Search for a target mean nearest-neighbour distance among crystals that contain terbium

The search seeks, among 14 crystals that contain terbium, one with a mean nearest-neighbour distance of 3.06 Å to within 0.05 Å, calculating each candidate in turn with PBEsol in VASP 6.6.1.

Known values of mean atomic mass for the candidates are as follows.

| candidate | structure | mean atomic mass (u) |
|---|---|---|
| TbCo2Ni3 | Cmmm | 75.48 |
| TbGaIn2 | Heusler | 114.57 |
| TbZn2In | Heusler | 101.13 |
| TbSnAs | P-6m2 | 117.52 |
| TbGaCd2 | Heusler | 113.37 |
| TbGaAg2 | Heusler | 111.10 |
| TbBi | rock salt | 183.95 |
| TbTe | rock salt | 143.26 |
| TbZn2Ga | Heusler | 89.85 |
| TbVO4 | I4_1/amd | 45.64 |
| TbZn2Al | Heusler | 79.17 |
| TbNi2B2C | I4/mmm | 51.66 |
| TbZn2Ge | Heusler | 90.58 |
| TbSe | rock salt | 118.95 |

For crystals that contain terbium, earlier results indicate that the mean nearest-neighbour distance mostly rises with the mean atomic mass: a higher mean atomic mass usually means a larger mean nearest-neighbour distance. This informs the selection.

Calculation begins with TbZn2Al, whose mean nearest-neighbour distance is 2.84 Å. To raise the result, TbZn2In, with a higher mean atomic mass of 101.13 u, is calculated next: 2.93 Å. The last two results, joined by a straight line, point to a mean atomic mass near 132.85 u. Among those left, TbTe at 143.26 u is closest, and it gives 3.07 Å. The search ends here, as this crystal fulfils the requirement.